This section determines the biaxial strain in the (001) plane at which the mean nearest-neighbour distance of Sc4AlGaN6 (C2/m) equals 2.1511 Å to within 0.0010 Å, using PBEsol calculations in the unnamed plane-wave code. Runs can be performed at 0, +0.8, +1.6 and +2.4 % and at no other settings.

A first calculation at 0 % gives 2.1348 Å. The current value is too low. It is known that stretching a crystal usually moves its atoms apart. The search therefore moves to +0.8 %, which yields 2.1427 Å. A linear estimate from the last two runs gives about +1.65 %. Since +1.6 % is the nearest available setting, it is used next, yielding 2.1505 Å. Since this is within the tolerance, the search terminates here, having required three runs.